Share of Ti replaced by Hf required for a target longitudinal speed of sound in TiC (rock salt)

At which share of Ti replaced by Hf does the longitudinal speed of sound of TiC (rock salt) come to 8.2 km/s, to within 0.2 km/s? Calculations with PBEsol in VASP 6.6.1 are used to find out. Permitted settings for the runs: 0, 25, 50, 75 and 100 %.

The first run, at 0 %, gives 10.1 km/s.
Because the first run was made at an end setting and gave a value above the target, the search can continue on one side only. The next run uses 50 % and gives 7.3 km/s.
A straight line through the last two runs reaches the target at about 34 %. The nearest available setting is 25 %, which gives 8.3 km/s.
The deviation from the target is within the tolerance, which ends the search.

The following table lists all runs in chronological order.

\begin{tabular}{lr}
\hline
share replaced (\%) & longitudinal speed of sound (km/s) \\
\hline
0 & 10.1 \\
50 & 7.3 \\
25 & 8.3 \\
\hline
\end{tabular}